Search among films that contain aluminium for a target electron affinity

A crystal with an electron affinity of 2.361 eV, within 0.040 eV, is sought among 10 films that contain aluminium. One candidate at a time is calculated with PBE0@PBE in GPAW 26.7.0. The crystal structures had been relaxed beforehand with a different method, PBE.

The table below gives the band gap of each candidate. All values come from earlier calculations.

| candidate | crystal structure | film | band gap (eV) |
|---|---|---|---|
| Al2SeS(100) | Pmn2_1 | 9.4 Å | 2.4 |
| AlAgSeS(010) | Cc | 8.3 Å | 3.5 |
| GaAlN2(11-20) | P3m1 | 6.3 Å | 4.1 |
| AlGa4As5(010) | Cm | 4.1 Å | 3.0 |
| Al2SbP(11-20) | R3m | 16.6 Å | 1.7 |
| Al2Ga3As5(100) | Imm2 | 4.1 Å | 3.1 |
| AlN(110) | zinc blende | 12.4 Å | 4.7 |
| AlAs(11-20) | wurtzite | 12.1 Å | 2.9 |
| Al5GaN6(10-10) | P31m | 4.7 Å | 3.8 |
| AlIn2AsP2(11-20) | P3m1 | 6.2 Å | 1.9 |

Earlier results are available for films that contain aluminium. They show that the electron affinity mostly falls as the band gap rises, so a larger band gap points to a smaller electron affinity. This guides the selection.

1. The first candidate is AlGa4As5(010), with an electron affinity of 3.104 eV.
2. The result is above the target. A larger band gap is chosen next: AlN(110), with 4.7 eV, which gives 2.348 eV.

This crystal meets the target within the tolerance. The search is complete.